This workflow searches for the biaxial strain in the (11-20) plane that brings the density of Ga2InSb2As (P3m1) to 5.578 g/cm³ (tolerance 0.005 g/cm³). Each run is a PBEsol calculation in VASP 6.6.1. The permitted settings are fixed at -0.5, 0, +0.5 and +1 %, and no other values can be requested.

The search begins with a run at 0 %. The result is 5.543 g/cm³. At this point the result is too low. It is known that stretching a crystal usually lowers its density, so the search moves to -0.5 %, obtaining 5.578 g/cm³. That is within the tolerance of the target value, and no further runs are needed.